Calculations with r2SCAN+rVV10 in VASP are used to determine the pressure at which the lattice parameter a of Ta (bcc) equals 3.28 Å, within a tolerance of 0.01 Å. Calculations can be carried out only at the following settings: 0, 5, 10 and 20 GPa.

Starting at 0 GPa, the value comes out as 3.30 Å. Because the current value is too high and pressure usually shortens the lattice parameters, the setting is moved accordingly. The run at 10 GPa gives 3.25 Å. According to a straight line through the last two points, the target lies at roughly 4.0 GPa. At 5 GPa, the nearest available setting, the value is 3.28 Å. Since this is within the tolerance, the search is complete.

The table below lists all runs described above, in the order in which they were carried out.

| pressure (GPa) | a (Å) |
|---|---|
| 0 | 3.30 |
| 10 | 3.25 |
| 5 | 3.28 |